Strain along [100] under uniaxial stress as a means of setting the transverse strain of WP (Pnma)

Using the unnamed code with PBE, we determine the strain along [100] under uniaxial stress at which the transverse strain of WP (Pnma) comes to -0.131 %, allowing a tolerance of 0.030 %. Runs are limited to -1, -0.5, +0.5 and +1 %, and no intermediate settings are available.

At -0.5 %, the starting point, the result is 0.143 %.
Physically, a crystal that is stretched in one direction usually shrinks across it. As the value so far is too high, the next run was made with +1 %, which yields -0.282 %.
Drawing a straight line through the two most recent points gives about +0.47 % for the target. The closest setting we can use is +0.5 %, and it yields -0.140 %.
This lies within the tolerance, and the search is complete after three runs in total.

For reference, every run discussed so far is summarised below, in the order in which it was made.

| strain (%) | transverse strain (%) |
|---|---|
| -0.5 | 0.143 |
| 1 | -0.282 |
| 0.5 | -0.140 |